We look for a crystal among 12 nitrogen-doped crystals that contain oxygen whose maximum gap near the Fermi level is 1.712 eV, to within 0.100 eV. Each candidate is calculated in turn, using r2SCAN in the unnamed plane-wave code.

Earlier calculations give the change in volume per atom for every candidate. The following table lists them.

| candidate | crystal structure | defect | change in volume (%) |
|---|---|---|---|
| Zn4SiSnO8 | F-43m | N-doped, cell of 56 atoms | 0.060 |
| Ta2O5 | Cmmm | N-doped, cell of 28 atoms | 0.602 |
| SrWO4 | I4_1/a | N-doped, cell of 24 atoms | 0.813 |
| CaCO3 | R-3c | N-doped, cell of 40 atoms | 0.624 |
| Ba2LaRuO6 | R-3 | N-doped, cell of 30 atoms | 0.495 |
| SnP2O7 | P-1 | N-doped, cell of 40 atoms | 0.271 |
| Ca3SiO5 | R3m | N-doped, cell of 27 atoms | 0.840 |
| In2O3 | Pbcn | N-doped, cell of 40 atoms | 0.507 |
| Ni2SiO4 | spinel | N-doped, cell of 28 atoms | -0.205 |
| Ag2O | Pn-3m | N-doped, cell of 24 atoms | -0.970 |
| Na2Cu2TeO6 | C2/m | N-doped, cell of 44 atoms | 0.366 |
| K6Si2O7 | P2_1/c | N-doped, cell of 30 atoms | 1.040 |

Earlier results for nitrogen-doped crystals that contain oxygen show that those with a larger change in volume per atom mostly have a larger maximum gap near the Fermi level. This trend guides the choice of candidates. We start with N-doped In2O3. The calculation gives 1.201 eV. Too low, so we move to a larger change in volume per atom. The candidate is N-doped SrWO4, at 0.813 %. The calculation yields 2.860 eV. The target is estimated at a change in volume per atom of about 0.601 % by a straight line through the last two points, and N-doped Ta2O5, with 0.602 %, is the closest remaining choice. It gives 1.690 eV. The tolerance is met by this crystal. The search took three runs in total.